## Selection among crystals of space group P3m1 by volume per atom

Objective: identify which of 11 crystals of space group P3m1 has a volume per atom of 27.0 Å³, within 0.8 Å³. The volume per atom is calculated with PET-MAD-S 1.6+D3(BJ) in UPET, one candidate at a time. For guidance, the already known mean atomic mass of the candidates is tabulated below.

```
candidate,mean atomic mass (u)
AlIn2N3,50
Hg2TeS,140
Si4GeC5,25
In8Te2Se3S3,94
GaInSe2,86
NaBiTe2,122
GaInN2,53
Al4GaInAs6,62
MgCdSe2,74
Ca3Se2S,52
In2TeSe,109
```

Among crystals of space group P3m1, mean atomic mass and volume per atom mostly rise together in earlier results: a higher mean atomic mass goes with a larger volume per atom. The search uses this.

The first candidate is NaBiTe2, with a volume per atom of 40.1 Å³. To bring the value down, a crystal with a lower mean atomic mass is taken: MgCdSe2, at 74 u. Its result is 27.1 Å³. This crystal satisfies the requirement, so no further candidates are checked. Total: two runs.